We have 10 crystals that contain magnesium and want one whose minimum direct gap is 3.10 eV, give or take 0.20 eV. We calculate the minimum direct gap for one candidate after another with r2SCAN in VASP 6.6.1. The structures we start from come out of an earlier relaxation with LDA, not with the method used here.

Here is the mean atomic mass for all the candidates, known before we begin:

```
candidate,mean atomic mass (u)
Mg2CdO3 (P-3m1),34.84
MgHf2ZnO6 (R3),54.27
MgO (rock salt),20.15
MgSn2O4 (Imma),46.53
MgCdSe2 (R3m),73.66
MgZnSn2O6 (R3),42.31
Mg2ZrSnO6 (P4/mmm),35.45
Mg2TiO4 (P4_122),22.92
CaMgSi2O6 (C2/c),21.65
Mg2ZnO3 (P-3m1),27.00
```

Here the mean atomic mass helps us. For crystals that contain magnesium, earlier results show that a higher mean atomic mass mostly means a smaller minimum direct gap, so we pick candidates accordingly. We try MgSn2O4 first and find 1.77 eV. Too low. We move to a lower mean atomic mass and take Mg2CdO3, whose mean atomic mass is 34.84 u. It gives 3.02 eV. This crystal fits 3.10 eV, and the search ends here after two runs.